For In2O3 (R-3c), which biaxial strain in the (11-20) plane gives a minimum direct gap of 1.100 eV, to within 0.009 eV? Calculations with PBEsol, run in the unnamed plane-wave code, will tell us. The set of available settings is limited to -1.5, -0.75, 0, +0.75 and +1.5 %.

Starting at 0 %, we obtain 1.166 eV. Since the value is too high and one run cannot indicate the direction, we try -0.75 % next. This gives 1.191 eV. A straight line through the last two runs reaches the target at about +1.98 %. The nearest available setting is +1.5 %, which gives 1.031 eV. A linear estimate from the last two runs puts the target at about +0.53 %. The nearest setting we can use is +0.75 %, giving 1.099 eV. That is within the tolerance, so the search finishes after four runs.